# Which of the crystals of space group P-6m2 meets the density requirement

The goal is a density of 9.187 g/cm³, within 0.200 g/cm³, and the candidates are 13 crystals of space group P-6m2. Calculations with PET-OMat-S in UPET 0.3.1 are done for one candidate at a time.

Below is a table of the candidates and their known mean atomic mass.

| candidate | mean atomic mass (u) |
|---|---|
| CoCu2Ag | 73.47 |
| Al3Ru | 45.50 |
| La2ScFeO6 | 47.46 |
| Co5Pd3 | 76.74 |
| CaLiAs | 40.65 |
| Cu6PtIr | 96.07 |
| Fe6Si2GeSn3 | 68.33 |
| InCo3AgBi | 101.41 |
| TiCo6SiGe5 | 60.98 |
| In7Ag | 113.95 |
| V5MoN6 | 36.23 |
| ZrHfAl3C4 | 44.30 |
| La2Mn2N3Cl3 | 53.61 |

Earlier results for crystals of space group P-6m2 show that those with a higher mean atomic mass mostly have a higher density. This guides the choice of candidates.

1. A first calculation for V5MoN6 gives a density of 6.771 g/cm³.
2. This is too low, so the next candidate has a higher mean atomic mass: La2Mn2N3Cl3, whose mean atomic mass is 53.61 u. It gives 4.505 g/cm³.
3. Contrary to the rule of thumb, La2Mn2N3Cl3 moved the result further from the target. This shows that the mean atomic mass is not all that matters. We continue. Since the value is too low, the next choice is Cu6PtIr, with a higher mean atomic mass of 96.07 u. The result is 12.525 g/cm³.
4. A linear estimate from the last two results places the target near a mean atomic mass of 78.40 u. The closest remaining candidate is Co5Pd3 (76.74 u), which gives 10.010 g/cm³.
5. From the last two results, a straight line reaches the target at a mean atomic mass of roughly 70.41 u. The remaining candidate closest to this is Fe6Si2GeSn3, at 68.33 u, and it gives 7.237 g/cm³.
6. A linear estimate puts the target at a mean atomic mass of about 74.24 u. Of the remaining crystals, CoCu2Ag comes closest with 73.47 u, and its calculation gives 9.205 g/cm³.

The result lies within the tolerance, which makes this the crystal the search set out to find.